**A target work function among films with (001) faces that contain oxygen**

Among 10 films with (001) faces that contain oxygen, one with a work function of 5.0 eV is sought, within 0.1 eV. The candidates are calculated one by one with PBE in CP2K. Previously calculated values of the mean nearest-neighbour distance are shown below. Each row is one candidate.

| candidate | crystal structure | film | mean nearest-neighbour distance (Å) |
|---|---|---|---|
| Cr5S4O6(001) | – | 7 Å, S at the surface | 1.89 |
| Nb2Ge3O10(001) | – | 7 Å, Nb at the surface | 1.90 |
| SrFePbO4(001) | – | 12 Å, Pb at the surface | 2.10 |
| Mn2CdO3(001) | – | 7 Å, Mn at the surface | 2.27 |
| SrCdFeO4(001) | – | 12 Å, Cd at the surface | 2.08 |
| IrO2(001) | rutile | 9.5 Å | 1.94 |
| RhO2(001) | rutile | 9.3 Å | 1.93 |
| Ir2SiO6(001) | – | 10 Å, Si at the surface | 1.80 |
| ZrHfS2O2(001) | – | 7 Å, S at the surface | 2.17 |
| GeO2(001) | I4_1/amd | 9.1 Å | 1.92 |

For films with (001) faces that contain oxygen, earlier data link mean nearest-neighbour distance and work function in opposite directions. A larger mean nearest-neighbour distance mostly comes with a smaller work function. The search follows this link. Candidate one is Mn2CdO3(001). Its calculated work function is 3.5 eV. The last result is too low. A smaller mean nearest-neighbour distance should help, so SrCdFeO4(001) (2.08 Å) is calculated. It gives 4.4 eV. By a straight line through the last two results, the target lies near a mean nearest-neighbour distance of 1.95 Å. The next candidate is IrO2(001), with 1.94 Å. It gives 5.0 eV. The search is complete after three runs. This crystal meets the target.